Here the target is an electron affinity of 3.68 eV for Sc2PICl2 (single layer), within 0.01 eV, and the quantity we vary is the biaxial strain in its plane. Calculations are done with PBEsol in GPAW 26.7.0. Keep in mind that calculations are available only at -3, -1.5, 0, +1.5 and +3 %, so the answer has to be one of these settings.

The first run, at 0 %, gives 3.77 eV. This is too high, and one run does not tell us which way to go. A second run at +3 % gives 3.68 eV. This meets the target of 3.68 eV within the tolerance, so no further runs are needed.